Finding the strain along [010] under uniaxial stress at which Ga3InN4 (Pm) reaches a target density

Target: a density of 6.354 g/cm³ ± 0.006 g/cm³ for Ga3InN4 (Pm). Runs with SCAN in VASP vary the strain along [010] under uniaxial stress until the target is met. Runs are possible only at -2, -1, 0, +1 and +2 %.

The first run, at 0 %, gives 6.377 g/cm³. With the value too high, the search turns to +1 %, because stretching a crystal usually lowers its density. The run gives 6.350 g/cm³. That is within the tolerance. The search ends after two runs. Between the runs, an interpolation puts exactly 6.354 g/cm³ at about +0.85 %.